A target minimum direct gap among crystals of space group Fm-3m that contain oxygen

We search among 13 crystals of space group Fm-3m that contain oxygen for one with a minimum direct gap of 2.387 eV within 0.070 eV, computing one candidate at a time with PBEsol in ABINIT.

Before the search starts, we list the mean nearest-neighbour distance of each candidate from earlier calculations.

| candidate | mean nearest-neighbour distance (Å) |
|---|---|
| TiGe2SnO6 | 2.0961 |
| Ba2ZnMoO6 | 2.1269 |
| Ca2AlSbO6 | 2.0477 |
| ZrTiPb2O6 | 2.1423 |
| Sr2TiSnO6 | 2.1245 |
| BaSrZr2O6 | 2.2504 |
| Ba2ScNbO6 | 2.1851 |
| Ba2LiReO6 | 2.1022 |
| Ba2ZnWO6 | 2.1310 |
| Ba2LaTaO6 | 2.2416 |
| BaCaTi2O6 | 2.1216 |
| Ba2NbInO6 | 2.1905 |
| LiRePb2O6 | 2.0764 |

Among crystals of space group Fm-3m that contain oxygen, a larger mean nearest-neighbour distance mostly goes with a larger minimum direct gap, according to earlier results. We use this to pick the next candidate.

For Ba2NbInO6, the first candidate, we obtain a minimum direct gap of 3.692 eV. This is too high, so we take a crystal with a smaller mean nearest-neighbour distance next: LiRePb2O6, whose mean nearest-neighbour distance is 2.0764 Å. It gives 1.518 eV. The last two results define a line that meets the target at a mean nearest-neighbour distance of roughly 2.1220 Å. We choose BaCaTi2O6, with 2.1216 Å, and get 1.803 eV. The result lies below the target. We move to a larger mean nearest-neighbour distance and choose Ba2ScNbO6 (2.1851 Å), which yields 2.732 eV. Drawing a straight line through the last two results, we expect the target at a mean nearest-neighbour distance of about 2.1615 Å. The nearest candidate left is ZrTiPb2O6 (2.1423 Å), which yields 2.443 eV. The value meets the target of 2.387 eV within the tolerance, so this crystal is the one we want.